At which share of Al replaced by In does the lattice parameter a of AlP (NiAs type) reach 3.794 Å, within 0.001 Å? We answer this with PET-OMat-S calculations in UPET. Our setup supports runs at 0, 12.5, 62.5, 75 and 100 % only.

At 0 %, the first calculation yields 3.572 Å.

The opening run at the extreme setting falls short of the target. This leaves settings on one side only, and 62.5 % comes next, with a result of 3.790 Å.

The direction is right, the step too small. A run further on, at 100 %, yields 3.879 Å.

The target lies between the results at 62.5 % and 100 %, so the next run uses 75 %, between the two. It gives 3.793 Å.

The result matches the target of 3.794 Å within the tolerance, and the search stops after four runs.

Interpolating between the runs puts exactly 3.794 Å at about 75.3 %.